Calculations with LDA in CP2K were used to establish the pressure at which AlAgTe2 (Amm2) attained a lattice parameter c of 13.70 Å, with a tolerance of 0.02 Å. The grid of settings comprised 0, 0.5, 1 and 2 GPa only.

At 0 GPa, the initial calculation yielded 13.86 Å. The run so far had given a value that was too high. The next setting, 1 GPa, was taken on the side indicated because pressure usually shortens the lattice parameters. It yielded 13.58 Å.

A linear estimate from the last two runs placed the target near 0.57 GPa, so the next run was made at 0.5 GPa, the closest available setting. It gave 13.70 Å. The run at 0.5 GPa gave 13.70 Å, which met the target of 13.70 Å.